## Finding a crystal with a given minimum direct gap among crystals of space group R-3c that contain oxygen

The task is to find which of 14 crystals of space group R-3c that contain oxygen has a minimum direct gap of 2.2 eV, give or take 0.1 eV. Each candidate is calculated in turn with LDA, using Quantum ESPRESSO. The starting point is the volume per atom of each candidate, which earlier calculations have already supplied:

| candidate | volume per atom (Å³) |
|---|---|
| W2Pb3O9 | 13.31 |
| LiBiO3 | 11.60 |
| InBO3 | 10.13 |
| Sc2O3 | 11.20 |
| Ba3NaBiO6 | 16.49 |
| MgCO3 | 8.93 |
| LiNbO3 | 10.30 |
| GaBO3 | 8.37 |
| Ba3W2O9 | 14.05 |
| LaAlO3 | 10.55 |
| Ca3W2O9 | 11.77 |
| Al2O3 | 8.38 |
| Ga2O3 | 9.46 |
| Sr3W2O9 | 12.56 |

Earlier results for crystals of space group R-3c that contain oxygen show that those with a larger volume per atom mostly have a smaller minimum direct gap. This trend guides the choice among the candidates.

Starting with MgCO3, we find a minimum direct gap of 5.6 eV. This is too high, so the next candidate should have a larger volume per atom: W2Pb3O9, with 13.31 Å³. It gives 2.9 eV. A straight line through the last two results puts the target at a volume per atom of about 14.45 Å³. Of the candidates left, Ba3W2O9 comes nearest (14.05 Å³), and it gives 3.5 eV. The rule of thumb does not hold for Ba3W2O9, whose result moved away from the target. Other things besides the volume per atom matter, so the search continues. To bring the value down toward the target, we take Ba3NaBiO6, with a larger volume per atom of 16.49 Å³. Its result is 2.2 eV. With this, the target of 2.2 eV is met within the tolerance, and the search among the crystals is over.